In this exercise, the longitudinal speed of sound of 14 crystals of the CsCl type is calculated one candidate at a time, using PBE in VASP, until one comes within 0.200 km/s of 2.128 km/s.

From previous calculations we already know the mean nearest-neighbour distance of each candidate. These values are collected in the following table.

```
candidate,mean nearest-neighbour distance (Å)
NbW,2.80
GaCo,2.50
LiMg,2.97
TaMo,2.80
RbI,3.89
LaHg,3.39
CaHg,3.29
CaCd,3.34
AlRu,2.60
LuHg,3.17
MnFe,2.43
MnRh,2.63
MnCo,2.47
RuGe,2.63
```

Previous work on crystals of the CsCl type shows that a larger mean nearest-neighbour distance mostly comes with a lower longitudinal speed of sound, which gives us a sensible order in which to try the candidates. Our first candidate, LaHg, gives 2.763 km/s. This is too high, so the next candidate should have a larger mean nearest-neighbour distance: RbI, with 3.89 Å. It gives 2.184 km/s. As this falls within the tolerance, the search ends with this crystal, after two runs in total.